At which pressure does the lattice parameter b of TaVO5 (Pm) reach 3.605 Å? We allow a tolerance of 0.003 Å and find the answer with PBE calculations in Quantum ESPRESSO. Only the following settings are open to us for calculations: 0, 1.5, 3, 4.5 and 6 GPa. Any answer must come from one of these.

We begin at 4.5 GPa. This first run gives 3.615 Å. At this point the result is too high. Here a basic fact helps us: pressure usually shortens the lattice parameters. Following it, we choose 6 GPa for the next run and obtain 3.598 Å. The search ends without a matching setting. The target of 3.605 Å lies between the results for 4.5 GPa and 6 GPa, which are neighbouring settings, but neither result is within the tolerance. The closer of the two is 6 GPa, with 3.598 Å. A straight line between the two results would reach the target at about 5.4 GPa.